PET-MAD-S 1.6 calculations with UPET 0.3.1 locate the biaxial strain in the (010) plane giving Ag3Sb (Pmmn) a mean nearest-neighbour distance of 2.94 Å (tolerance 0.01 Å). Calculations are available only at 0, +1, +2 and +3 %.

Starting at 0 % gives 2.96 Å.

An end setting was tried first, and its result exceeded the target. Settings on one side are left, so +1 % is run next, yielding 2.94 Å.

The result lies within tolerance, so the search stops after two runs.